Setting the biaxial strain in the (100) plane to obtain a given band gap for Ta3NbO10 (Pm)

The aim is to find the biaxial strain in the (100) plane that brings the band gap of Ta3NbO10 (Pm) to 1.481 eV within 0.006 eV. We calculate this with PBE in CP2K. Before these calculations, the crystal structures are relaxed with PBEsol. We compute this quantity only at 0, +1.5, +3 and +4.5 %.

At +1.5 %, the calculation yields 1.515 eV. This lies above the target, and one point cannot show how the value changes, so a second run follows at +4.5 %. It gives 1.465 eV.

From a linear estimate, the target lies at about +3.5 %. The nearest setting we can use is +3 %, and it yields 1.493 eV. The search ends without a match. Setting +3 % gives the closest result, 1.493 eV, while the target of 1.481 eV falls between the values for +3 % and +4.5 %. Interpolating linearly, we estimate that the target corresponds to about +3.6 %.